The biaxial strain in the (100) plane at which LiMnAs (P4/nmm) reaches the mean nearest-neighbour distance I was after

For LiMnAs (P4/nmm), I searched for the biaxial strain in the (100) plane that sets its mean nearest-neighbour distance to 2.505 Å, within 0.001 Å, using PBEsol in VASP 6.6.1. I could only run the calculations at -1, -0.5, 0, +0.5 and +1 %, so the answer has to come from those settings.

I began with 0 %, which gives 2.513 Å.

So far the value was too high. It is well established that stretching a crystal usually moves its atoms apart, so the next setting to try was -1 %, and it gave 2.497 Å.

The linear estimate from the last two runs is about -0.50 %. The nearest setting I can use is -0.5 %, which gives 2.505 Å.

That result lies within the tolerance, so three runs were all it took.

Here is the full record of those runs, in the order they were made.

```
strain (%),mean nearest-neighbour distance (Å)
0,2.513
-1,2.497
-0.5,2.505
```